We want to know at which biaxial strain in the (001) plane the in-plane stress of Co3NiSi8 (Cmmm) comes to 2.4 GPa, allowing a deviation of 0.5 GPa. Calculations with PBEsol in VASP 6.6.1 give the answer. Calculations are available at -1.6, -0.8, +0.8 and +1.6 % and at no other settings.

As a starting point, we take -0.8 %. The result is -2.9 GPa. We know that more stretching needs more tensile stress. With the current value too low, this points to +1.6 % as the next setting, which gives 4.9 GPa. Following a straight line through the last two points, the target should lie near +0.83 %. So the next run is at +0.8 %, the closest setting, and gives 2.6 GPa. This meets the tolerance, and the search finishes.

The following table shows each of the runs described above, in chronological order.

```json
[
  {"strain (%)": -0.8, "in-plane stress (GPa)": -2.9},
  {"strain (%)": 1.6, "in-plane stress (GPa)": 4.9},
  {"strain (%)": 0.8, "in-plane stress (GPa)": 2.6}
]
```